The aim is to establish, by r2SCAN calculations in GPAW 26.7.0, the strain along [100] under uniaxial stress at which the mean nearest-neighbour distance of TiTaSi4 (F222) equals 2.544 Å to within 0.001 Å. The settings that can be calculated are 0, +1.5, +3 and +4.5 %. Values in between cannot be run.

The first run, at 0 %, gives 2.538 Å.

The result stands too low, and stretching a crystal usually moves its atoms apart. On that basis +1.5 % is chosen next and gives 2.541 Å.

Drawing a straight line through the two most recent results puts the target near +3.0 %. At +3 %, the closest available setting, the result is 2.543 Å.

The result is within tolerance of the target of 2.544 Å, and the search closes here.

The table below lists each run in turn, from first to last.

| strain (%) | mean nearest-neighbour distance (Å) |
|---|---|
| 0 | 2.538 |
| 1.5 | 2.541 |
| 3 | 2.543 |